## Volume per atom across crystals of four elements: finding a suitable candidate

Target: a volume per atom of 12.21 Å³, within 0.20 Å³. Candidates: 11 crystals of four elements. Method: r2SCAN in VASP, one crystal per run. Each candidate's mean atomic mass is known beforehand and appears in the table below.

```
candidate,mean atomic mass (u)
LuInSi2O7 (C2),41.63
Y2ScAlN4 (P2/m),38.22
YScTi2O6 (P3m1),32.56
K2ZrMoO6 (P4/mmm),36.14
Zr2HfPdSi4 (Pm),72.46
Ni2Pd2SiGe3 (Pm),72.03
SrSc2FeO6 (R-3),32.94
CsCdI2Br (P4/mmm),115.80
TaNbWC3 (P3m1),82.29
CaSnB2O6 (R-3),27.64
Al3Ga4Sb3N4 (Cm),55.80
```

Earlier results for crystals of four elements show that those with a higher mean atomic mass mostly have a larger volume per atom. We use this to guide the choice of the next candidate.

1. First up is Al3Ga4Sb3N4, with a calculated volume per atom of 16.67 Å³.
2. To bring the value down toward the target, we try a lower mean atomic mass. LuInSi2O7, at 41.63 u, gives 12.31 Å³.

That meets the requirement, and this crystal is the one the search was after. The search took two runs.